Which biaxial strain in the (0001) plane gives ZrTi3N4 (R-3m) the in-plane stress we want

The question here is at which biaxial strain in the (0001) plane the in-plane stress of ZrTi3N4 (R-3m) reaches -5.699 GPa, within 0.900 GPa. We answer it with GFN1-xTB calculations in tblite. The available settings are -1.6, -0.8, +0.8 and +1.6 %, and no others can be run.

Starting at +0.8 %, we get 3.516 GPa. We know that more stretching needs more tensile stress. With the current value too high, that points toward -1.6 %, which comes out at -8.115 GPa.

From a straight line through the last two points, the target should be at roughly -1.10 %. At -0.8 %, the nearest setting, we get -3.844 GPa. Neither -1.6 % nor -0.8 % gets within the tolerance, even though the target of -5.699 GPa lies between their results and no other setting sits between them. -0.8 % comes closest with -3.844 GPa. Drawing a straight line between the two results gives about -1.15 % for the target.